Searching films that contain tungsten for a given density of states near the Fermi level

The candidates are 16 films that contain tungsten. The goal is a density of states near the Fermi level of 0.296 states/eV per atom, within 0.030 states/eV per atom. Each candidate is calculated separately with PBE in the unnamed plane-wave code. For each candidate, the mean nearest-neighbour distance is already known from earlier calculations. The table shows these values.

```
candidate       crystal structure                    film  mean nearest-neighbour distance (Å)
WGe(001)                    P2_13                   5.0 Å                               2.5343
W2MoN3(010)                    Cm                   4.3 Å                               2.0918
WN(11-20)                 WC type                  11.5 Å                               2.1476
WC(11-20)                       –   9 Å, C at the surface                               1.9928
W5Mo2(100)                   Fmmm                   7.9 Å                               2.5883
TaWSi2Ge2(100)                  –  8 Å, Ge at the surface                               2.6088
Hf2TiWC4(010)                C2/m                   7.9 Å                               2.1144
W3MoSi8(010)                 Cmmm                   3.9 Å                               2.5147
RuWO4(100)                      –  10 Å, O at the surface                               1.9283
WSi3C4(11-20)                P3m1                   7.8 Å                               1.8598
WB(110)                  I4_1/amd                   5.6 Å                               2.0733
IrWO4(001)                 P2_1/c                   5.2 Å                               1.8880
Nb3W4Mo11(100)                  –   8 Å, W at the surface                               2.5819
TiW2(010)                    Cmmm                  20.2 Å                               2.6991
AlWMo2N4(010)                  Cm                   7.7 Å                               1.9242
W3Mo(010)                    Cmmm                   4.5 Å                               2.5946
```

Earlier results for films that contain tungsten show that those with a larger mean nearest-neighbour distance mostly have a higher density of states near the Fermi level. This guides the choice of candidates.

1. The search begins with WB(110), which gives a density of states near the Fermi level of 0.479 states/eV per atom.
2. The value exceeds the target. A crystal with a smaller mean nearest-neighbour distance is chosen next: WSi3C4(11-20), at 1.8598 Å. It gives 0.266 states/eV per atom.

This crystal is the one that was looked for. The search ends here.